For TaNbO5 (I4mm), we vary the pressure and calculate the mean nearest-neighbour distance with PBE in VASP 6.6.1 until it meets 1.890 Å, within 0.002 Å. Only the settings 0, 2, 4, 6 and 8 GPa are available for runs.

We start at 2 GPa and obtain 1.907 Å. The value so far is too high. Since pressure usually brings the atoms closer together, the search moves to 4 GPa, which gives 1.898 Å.

A linear estimate from the last two runs puts the target near 5.8 GPa. We run at 6 GPa, the closest available setting, and obtain 1.890 Å. That is within the tolerance, which ends the search after three runs.